The question here is at which thickness of a film with (11-20) faces the electron affinity of AlN (wurtzite) reaches 2.996 eV, within 0.020 eV. We answer it with HSE06@PBE calculations in GPAW. All geometries were relaxed with PBE beforehand. Only a fixed set of settings is available for runs, namely 4.7, 6.3, 7.8 and 9.4 Å.

At 6.3 Å, the first calculation gives 2.724 eV. The value is too low, but one run does not show the direction. We try 7.8 Å next and get 2.613 eV. The last step went the wrong way, so the next run is on the other side, at 4.7 Å. It gives 3.006 eV. That lands within the tolerance, so we are done after three runs.

Below is the complete run log for this search, in the order the runs were made.

| thickness (Å) | electron affinity (eV) |
|---|---|
| 6.3 | 2.724 |
| 7.8 | 2.613 |
| 4.7 | 3.006 |